Calculations with PET-OMAD-S in UPET are carried out at several values of the biaxial strain in the (0001) plane until the mean nearest-neighbour distance of MoC (WC type) lies within 0.0010 Å of 2.1878 Å. The available runs are limited to the settings -0.75, 0, +0.75 and +1.5 %.

At 0 %, the starting point, the result is 2.1809 Å.

Given that stretching a crystal usually moves its atoms apart, a value that is too low points towards +0.75 %. The run at that setting gives 2.1873 Å. This falls within the tolerance of the target, so the search ends.